I want to find the share of Ir replaced by Rh at which AlIr (CsCl type) has a shear modulus of 99.3 GPa, within 0.7 GPa. For this, I run PET-OMAD-S calculations in UPET. The set of settings I can compute is fixed to 0, 25, 50, 75 and 100 %, and no other setting can be checked.

My first calculation is at 0 %, with a result of 113.7 GPa. Because the starting setting was already at the edge of the range and its result was too high, the search can only move in one direction. I take 25 % and obtain 110.6 GPa. I continue further in the same direction, to 50 %. The result is 107.3 GPa.

The value moved toward the target without reaching it, so I continue to 75 %. It gives 103.6 GPa. The last change was correct in direction but insufficient. The run at 100 % gives 99.1 GPa. That meets the target of 99.3 GPa within the tolerance, and the search ends after five runs. Interpolating between the runs, I would expect exactly 99.3 GPa at about 98.9 %.